At what pressure does the lattice parameter c of Ti2SnPb3O9 (Cmmm) come to 3.975 Å, within 0.002 Å? I answered this with PBEsol calculations in VASP. Because the available runs cover just 0, 1.5, 3 and 4.5 GPa, the question can only be answered to the resolution of these settings.

Starting at 0 GPa gives a value of 3.985 Å.

It is known that pressure usually shortens the lattice parameters. As the result up to this point was too high, this pointed towards 3 GPa, which gave 3.963 Å.

A linear estimate from the last two runs puts the target at roughly 1.4 GPa, so the next run was at 1.5 GPa, the closest setting available. It gives 3.974 Å.

Since this is within the tolerance, the search stopped at this point, having taken three runs.